Calculations with Stillinger-Weber in LAMMPS 22 Jul 2025 are run on 14 crystals that contain cadmium in turn. The aim is an elastic constant C13 of 34.00 GPa. The tolerance is 0.90 GPa. Earlier calculations provide the starting data. The table lists the volume per atom for each candidate.

| candidate | structure | volume per atom (Å³) |
|---|---|---|
| Cd6Se5S | R3 | 27.19 |
| ZnCd7Te8 | P3m1 | 33.19 |
| Cd5HgTe6 | P3m1 | 33.93 |
| ZnCd2HgTe4 | P3m1 | 32.36 |
| Zn4CdS5 | I-4m2 | 20.72 |
| Cd2HgSe3 | P3m1 | 27.84 |
| Cd2SeS | R3m | 26.23 |
| Cd8Te3Se4S | R3m | 29.55 |
| Zn3Cd2Te2S3 | R3m | 24.98 |
| ZnCd2HgS4 | P-4m2 | 23.53 |
| CdHg4S5 | P3m1 | 25.07 |
| Cd4TeS3 | P-4m2 | 26.89 |
| Cd4Hg2TeSe5 | P3m1 | 28.71 |
| Zn3CdTe2Se2 | P3m1 | 26.67 |

For crystals that contain cadmium, earlier results show a trend. Where the volume per atom is larger, the elastic constant C13 is mostly lower. The choice of candidates follows this trend.

1. The search starts with Cd2SeS. The result is 30.07 GPa.
2. Since the value is too low, the next crystal needs a smaller volume per atom. Zn3Cd2Te2S3 has a volume per atom of 24.98 Å³. Its calculated value is 50.38 GPa.
3. The value exceeds the target. A crystal with a larger volume per atom is chosen next: CdHg4S5, at 25.07 Å³. It gives 45.52 GPa.

The search is complete, and it did not find the wanted crystal. Its volume per atom should fall between 25.07 Å³ and 26.23 Å³, given the results and the rule used to choose candidates. No remaining candidate falls there. The closest result, 30.07 GPa, belongs to Cd2SeS. This took three runs in all.